Share of Zn replaced by Be required for a target entropy at 298 K in ZnS (zinc blende)

The aim was an entropy at 298 K of 29 J/(K·mol of atoms) for ZnS (zinc blende), with a tolerance of 1 J/(K·mol of atoms), reached by varying the share of Zn replaced by Be. All runs were done in UPET at the PET-OMAD-S level. Runs were available for 0, 25, 50, 75 and 100 %, and only for these.

The search began at 25 %, which gave 26 J/(K·mol of atoms). The first value fell short of the target, and a second run at 75 % was needed to find the direction. It gave 19 J/(K·mol of atoms). A straight line through the last two runs reached the target at about 4 %. The nearest available setting was 0 %, which gave 29 J/(K·mol of atoms). This lay close enough to 29 J/(K·mol of atoms), and the search was ended after three runs.